### Ta2Nb2TeC2S (Pmm2): volume per atom against strain along [010] under uniaxial stress

Task: find the strain along [010] under uniaxial stress at which Ta2Nb2TeC2S (Pmm2) has a volume per atom of 15.546 Å³, within 0.010 Å³. The runs use RPBE in SIESTA 5.4.2. The choice of setting is limited to 0, +1, +2 and +3 %.

Start at 0 %. The result is 15.339 Å³.

The value so far is too low. We know that stretching a crystal usually gives it more volume. So the next setting is +1 %. It gives 15.404 Å³.

Draw a straight line through the last two results. It meets the target near +3.2 %. So the next run is at +3 %, which gives 15.546 Å³.

The result is close enough to 15.546 Å³. The search ends after three runs.